Calculations with PBEsol in the unnamed plane-wave code were used to determine the biaxial strain in the (0001) plane for which Re (hcp) reaches an in-plane stress of 12.1 GPa, within 2.0 GPa. The available runs are restricted to -2.4, -1.2, +1.2 and +2.4 %, and intermediate settings were not computed.

At −2.4 %, the starting point, the result is −21.9 GPa. It is known that more stretching needs more tensile stress. As the value so far is too low, the search turned to +1.2 %, where the result was 8.4 GPa.

The change was in the right direction but too small, and the next run, at +2.4 %, goes further. It gives 15.9 GPa. The neighbouring settings +1.2 % and +2.4 % bracket the target of 12.1 GPa, but both results fall outside the tolerance, and the search stops without a match. The nearest result is 8.4 GPa at +1.2 %. Joining the two results by a straight line gives about +1.8 % for the target.